# Setting the mean nearest-neighbour distance of TiFe2Sn (Heusler) by varying the biaxial strain in the (001) plane

We determine the biaxial strain in the (001) plane at which TiFe2Sn (Heusler) has a mean nearest-neighbour distance of 2.5743 Å. The tolerance is 0.0010 Å. Calculations use r2SCAN as implemented in GPAW. Calculations are available only at -2.4, -1.6, -0.8 and 0 %.

We begin with 0 %, which gives 2.5994 Å. The current result is too high. It is known that stretching a crystal usually moves its atoms apart. This points to −1.6 %, which yields 2.5817 Å.

Fitting a straight line to the last two points gives roughly −2.27 %. The nearest setting we can use is −2.4 %. It returns 2.5737 Å. The target, 2.5743 Å, is thus met within the tolerance. In total the search took three runs.